Using LDA in SIESTA 5.4.2, we search for the thickness of a film with (001) faces that gives Na3SbS4 (I-43m) an ionisation energy of 6.144 eV, within 0.010 eV. Before these calculations, the structures were relaxed with a different method, r2SCAN. The settings available for the runs were 7.1, 10.7, 14.2 and 17.8 Å, and no others.

We start at 14.2 Å, which gives 6.073 eV. The value is below the target. With only one run we cannot tell which direction helps, so we try 7.1 Å as well, which gives 6.320 eV.

Since the results at 7.1 Å and 14.2 Å bracket the target, the next run is at 10.7 Å, in between. The result is 6.141 eV. That is close enough to the target of 6.144 eV, and the search stops after three runs.